Choosing among cadmium-doped crystals to match a set substitution energy

Which of 10 cadmium-doped crystals has a substitution energy of 0.921 eV, to within 0.200 eV? Calculations with MACE-MPA-0 in MACE, one candidate at a time, answer this.

Earlier calculations provide the distance to the site's neighbours for every candidate, shown here.

```
candidate,crystal structure,defect,mean distance to neighbours (Å)
GaAl3N4,Pm,"Cd-doped, cell of 32 atoms",2.20
Al3In2AsP4,Imm2,"Cd-doped, cell of 30 atoms",2.60
TiNbAl6,P4/mmm,"Cd-doped, cell of 32 atoms",2.87
Sc2AlN3,P-3m1,"Cd-doped, cell of 24 atoms",2.30
AlIn3O6,R3,"Cd-doped, cell of 40 atoms",2.35
CoTe2,Pnnm,"Cd-doped, cell of 24 atoms",2.89
Y2InN3,I4/mmm,"Cd-doped, cell of 30 atoms",2.55
Mg2Al5,I4/mmm,"Cd-doped, cell of 35 atoms",3.00
GaInSeS,–,"Cd-doped, sheet, cell of 36 atoms",2.59
Mg2InAgTe4,I-42m,"Cd-doped, cell of 40 atoms",2.87
```

Earlier results for cadmium-doped crystals show that those with a larger distance to the site's neighbours mostly have a lower substitution energy, which guides the choice.

The first candidate is Cd-doped GaInSeS, and its substitution energy comes out as 0.412 eV. The value falls short of the target, which points to a smaller distance to the site's neighbours. The next candidate is Cd-doped Y2InN3, with 2.55 Å, giving 0.653 eV. This is below the target, so we move to a crystal with a smaller distance to the site's neighbours, namely Cd-doped AlIn3O6 (2.35 Å), which gives 1.633 eV. The search has ended without a match. Going by the results so far and the rule that guided the search, the crystal we are after should have a distance to the site's neighbours between 2.35 Å and 2.55 Å, but none of the untried candidates falls in that range. The nearest result was for Cd-doped Y2InN3, at 0.653 eV.